What strain along [11-20] under uniaxial stress brings the volume per atom of Cd2TeS (P3m1) to 29.153 Å³, within 0.010 Å³? This was settled by calculations with Stillinger-Weber, using LAMMPS 22 Jul 2025. Only -1, -0.5, 0, +0.5 and +1 % are available as settings for these runs.

At 0 %, the first run gave 29.125 Å³.

Because the result so far was too low and stretching a crystal usually gives it more volume, +0.5 % was chosen next. It gave 29.193 Å³.

No setting was found that meets the tolerance. The target of 29.153 Å³ lies between the results for the neighbouring settings 0 % and +0.5 %, but neither is close enough. The closest is 0 %, with 29.125 Å³. A straight line between the two results reaches the target at about +0.21 %.